Calculations with HSE06 in the unnamed plane-wave code are used to find at which share of Al replaced by Ga the lattice parameter c of BaAl2O4 (P6_322) comes to 9.004 Å, within 0.010 Å. Runs are possible only at 0, 25, 50, 75 and 100 %.

First run: 0 %, giving 8.885 Å. The starting setting was at the edge of the range, and its value is too low. So the search can only move one way. Next is 25 %, with a result of 8.945 Å. A straight line through the last two runs reaches the target at about 50 %. The nearest available setting is 50 %. It gives 9.000 Å. That is close enough to 9.004 Å. No further runs are needed.